For ScAlN2 (P-4m2), we searched for the biaxial strain in the (001) plane at which the mean nearest-neighbour distance equals 1.9706 Å to within 0.0008 Å, using PET-OMAD-S as implemented in UPET 0.3.1. Runs could be performed only at -1, 0, +1 and +2 %.

Starting at 0 %, we obtain 1.9654 Å. Our value is too low. We know that stretching a crystal usually moves its atoms apart, so the next setting to try is +1 %, and it yields 1.9709 Å. This is within the tolerance of the target, and the search ends here. Between the runs, an interpolated estimate for exactly 1.9706 Å is about +0.95 %.